The question for HfTi7Si7Ge (Pm) is at which pressure its mean nearest-neighbour distance reaches 2.476 Å, within 0.001 Å. I am answering it with r2SCAN calculations in VASP. I can only run calculations at the following settings: 0, 1.5, 3 and 4.5 GPa.

At 0 GPa I get 2.498 Å. The value so far was too high. Since pressure usually brings the atoms closer together, I moved to 3 GPa, on the side this points to, and obtained 2.483 Å. A straight line through the last two runs reaches the target at about 4.4 GPa. The nearest available setting is 4.5 GPa, which gives 2.476 Å. Since this is within the tolerance, no further runs were needed.